The target is a longitudinal speed of sound of 4.051 km/s, within 0.060 km/s, among 10 crystals of space group P-4m2. Calculations with PBEsol in VASP were done for one candidate at a time.

For each candidate, the known mean atomic mass is shown in the table below.

```
candidate   mean atomic mass (u)
ZnBeS2                      34.6
SiGe2Sn                     73.0
Al4Bi2SbAs                  90.3
YScNi2Bi2                  111.5
SiSn3                       96.1
InBSb2                      92.3
ZnBeSe2                     58.1
ZnBeTe2                     82.4
HfSiC2                      57.6
TaW7                       183.5
```

For crystals of space group P-4m2, earlier results suggest that a higher mean atomic mass usually goes with a lower longitudinal speed of sound. This trend helped to decide which candidate to try next.

1. For the first candidate, SiGe2Sn, the longitudinal speed of sound is 4.880 km/s.
2. The value is above the target, so the next candidate has a higher mean atomic mass. This is SiSn3 (96.1 u), which gives 4.058 km/s.

This lies close enough to the target of 4.051 km/s, so the search ended with this crystal after two runs.